# Si3GeSn2C4 (R3m): density against biaxial strain in the (001) plane

For Si3GeSn2C4 (R3m), the density should be 4.94 g/cm³, within 0.01 g/cm³. Which biaxial strain in the (001) plane gives this? SevenNet-l3i5 calculations in SevenNet are used to find out. We can run the calculation at 0, +1, +2 and +3 % only.

The calculation at 0 % comes first. It gives 5.02 g/cm³.

The current value is too high. Physics tells us that stretching a crystal usually lowers its density. This points to +1 %, which gives 4.94 g/cm³.

That is close enough. The search took two runs.